Which of 11 crystals that contain carbon has a shear modulus of 30.5 GPa, within 7.0 GPa? To answer this, the shear modulus is computed for each candidate in turn, with optB88-vdW in VASP.

Earlier calculations give the following values of mean nearest-neighbour distance for the candidates.

| candidate | mean nearest-neighbour distance (Å) |
|---|---|
| HfC (zinc blende) | 2.1807 |
| SiC (wurtzite) | 1.8936 |
| V2CN (P-6m2) | 1.9771 |
| CS2 (rutile) | 1.5550 |
| CO2 (Pa-3) | 1.1730 |
| Se2C (rutile) | 1.7089 |
| HfC (rock salt) | 2.3239 |
| CO2 (Cmce) | 1.1732 |
| GeCO4 (I-4) | 1.4695 |
| CO2 (rutile) | 1.1736 |
| TaC (zinc blende) | 2.0936 |

For crystals that contain carbon, a larger mean nearest-neighbour distance has in earlier results usually been accompanied by a higher shear modulus. The next candidate was selected accordingly.

The first calculation, for CO2 (rutile), yields a shear modulus of 4.5 GPa.

To raise the result, a candidate with a larger mean nearest-neighbour distance is selected: GeCO4 (1.4695 Å), giving 36.4 GPa.

This crystal is therefore the one sought.